The goal here is to find the biaxial strain in the (001) plane at which MnZnS2 (Cm) has a band gap of 1.22 eV, within 0.01 eV. We answer this with PBEsol, using GPAW 26.7.0. You may choose only among -0.75, 0, +0.75 and +1.5 %, since no other settings can be run.

We start at −0.75 %. This gives 1.11 eV. The first run used a setting at one end of the range, and its value came out too low. Only settings on one side remain, so the next run uses 0 %. It gives 1.14 eV. A straight line through the last two runs reaches the target at about +2.00 %. The nearest available setting is +1.5 %, which gives 1.21 eV. At +1.5 %, with 1.21 eV, the 1.22 eV target is met after three runs.